Search over strain along [001] under uniaxial stress for a target density of BaSrTi2O6 (Amm2)

Target: a density of 5.77 g/cm³ (tolerance 0.01 g/cm³) for BaSrTi2O6 (Amm2), to be reached by adjusting the strain along [001] under uniaxial stress. Method PBEsol, code VASP 6.6.1. No settings other than -4.5, -3, -1.5 and 0 % can be run.

Starting at -3 % gives 5.73 g/cm³.

Because stretching a crystal usually lowers its density, a value that is too low calls for a move toward -4.5 %. That run gives 5.77 g/cm³. This is within the tolerance, and the search ends after two runs.